Target: a volume per atom of 19.08 Å³ (within 0.20 Å³) for ZrTiS4 (P-4m2). The pressure is varied and each setting is calculated with r2SCAN in the unnamed code. The answer is limited to the computed settings, which are 0, 4, 8, 12 and 16 GPa.

The search begins at 8 GPa with a result of 18.19 Å³. So far the value is too low. It is known that pressure lowers the volume per atom. Accordingly 4 GPa is tried next and yields 18.81 Å³. The change was in the right direction but too small. A run further on, at 0 GPa, gives 19.59 Å³. The target of 19.08 Å³ lies between the results for 0 GPa and 4 GPa, which are neighbouring settings, but neither result is within the tolerance. The closest is 4 GPa, with 18.81 Å³. A straight line between the two results reaches the target at about 2.6 GPa.